Using PBE in VASP 6.6.1, we search for the biaxial strain in the (100) plane at which the volume per atom of Fe6Co5Ni (Cmmm) equals 11.493 Å³, give or take 0.010 Å³. Calculations are available only at -1, 0, +1 and +2 %, so the answer has to be one of these settings.

Starting at +1 %, we find 11.572 Å³. -1 % is the next choice: the value is too high, and stretching a crystal usually gives it more volume. It yields 11.416 Å³. Fitting a straight line to the last two runs puts the target at about 0.0 %. We take 0 %, as close as we can get, and find 11.488 Å³. That is close enough to 11.493 Å³, and the search stops after three runs.

The runs described above are listed below in the order in which they were carried out.

```
strain (%)  volume per atom (Å³)
1                         11.572
-1                        11.416
0                         11.488
```